The formation energy of crystals that contain tungsten and the search for a target value

Among 12 crystals that contain tungsten, the aim was to find one with a formation energy of −0.288 eV/atom, within 0.040 eV/atom. Each candidate was calculated separately with PET-OMAD-S in UPET.

From earlier calculations, the mean nearest-neighbour distance of every candidate was already known. These values are listed below.

```
candidate	mean nearest-neighbour distance (Å)
PtW3 (Pm-3n)	2.567
Ta2WCN2 (Pm)	2.078
WSnSe4 (Imma)	2.557
Pd2W (I4/mmm)	2.696
Nb3WMo3 (R3m)	2.680
WAs2 (I4/mmm)	2.654
TaWSiC (R3m)	2.270
WMo (Pmm2)	2.720
TiWMo2Si8 (I-4m2)	2.601
Ta4NbWC6 (P3m1)	2.205
TaWAs4 (Cmmm)	2.714
HfWS4 (Cmmm)	2.401
```

Earlier results showed a trend for crystals that contain tungsten: those with a larger mean nearest-neighbour distance mostly had a higher formation energy. This guided which candidate was tried.

The first candidate was WMo, with a calculated formation energy of −0.003 eV/atom. Since the result was above the target, I moved to a smaller mean nearest-neighbour distance and took WSnSe4 (2.557 Å). This gave −0.299 eV/atom. This crystal was therefore the one sought, found after two runs.